This section looks for the strain along [110] under uniaxial stress that gives SnSe2 (I-42d) a density of 4.563 g/cm³, within 0.006 g/cm³. All runs use HSE06 in the unnamed code. Calculations are available only at -4.5, -3, -1.5 and 0 %.

The starting point is -3 %. There the value is 4.649 g/cm³. A result that is too high calls for a change of setting. The change is chosen because stretching a crystal usually lowers its density. -1.5 % is taken next. It yields 4.607 g/cm³. The last two runs define a straight line. It meets the target at about +0.1 %. The next run is at 0 %, the nearest available setting, and gives 4.566 g/cm³. The tolerance is met. The search took three runs in total.